### Tuning the lattice parameter b of LuScSi2O7 (C2) by pressure

At which pressure does the lattice parameter b of LuScSi2O7 (C2) reach 8.56 Å, within 0.01 Å? This is determined by calculations with vdW-DF-cx in SIESTA 5.4.2. No settings other than 0, 2, 4 and 8 GPa can be run.

The first run is made at 0 GPa. Result: 8.62 Å.

The value so far is too high. Since pressure usually shortens the lattice parameters, the next setting was taken on the side this indicates: 4 GPa, which gave 8.49 Å.

A straight line through the last two runs reaches the target at about 1.8 GPa. The nearest available setting, 2 GPa, gives 8.56 Å.

This meets the target of 8.56 Å within the tolerance. No further runs were made.